**Finding the biaxial strain in the (010) plane that gives SnSiO4 (Cmmm) a chosen minimum direct gap**

For SnSiO4 (Cmmm), we search for the biaxial strain in the (010) plane that gives a minimum direct gap of 2.46 eV, within 0.04 eV, using PBEsol as implemented in VASP. We compute this quantity only at -1.5, -0.75, 0, +0.75 and +1.5 %.

The search begins at 0 %, which yields 2.07 eV. The value falls short of the target. Since one run does not reveal the direction, we calculate a second point at -1.5 % and obtain 2.44 eV. This run satisfies the tolerance and completes the search.